This search finds the pressure that gives AlRh (CsCl type) a mean nearest-neighbour distance of 2.567 Å, within 0.002 Å. Each run is an r2SCAN calculation in GPAW. The accessible settings are limited to 0, 3, 6 and 12 GPa.

Run one, at 12 GPa: 2.545 Å. It is known that pressure usually brings the atoms closer together. The value so far is too low, so the search continues with 3 GPa, which yields 2.577 Å. By a linear estimate the target lies at about 5.8 GPa. The run at 6 GPa, the nearest setting, gives 2.566 Å. The result lies close enough to 2.567 Å, within the tolerance, and the search is complete.